**Search over pressure for a chosen change in volume per atom of CuBiI2Br2 (P2/m)**

For CuBiI2Br2 (P2/m), the pressure is varied until the change in volume per atom reaches -6.148 % within 0.500 %. Each run is a PBE+D3(BJ) calculation in GPAW 26.7.0. At present, the runs are limited to 1.5, 3, 4.5 and 6 GPa.

First, at 6 GPa: -15.982 %. Starting from an end of the range produced a value that was too low, so all remaining candidates lie on one side. Next in line is 4.5 GPa, with a result of -13.425 %. The last two runs, joined by a straight line, point to about 0.2 GPa. The nearest setting available is 1.5 GPa, and it gives -6.266 %. That result is close enough to -6.148 %, and the search stops after three runs.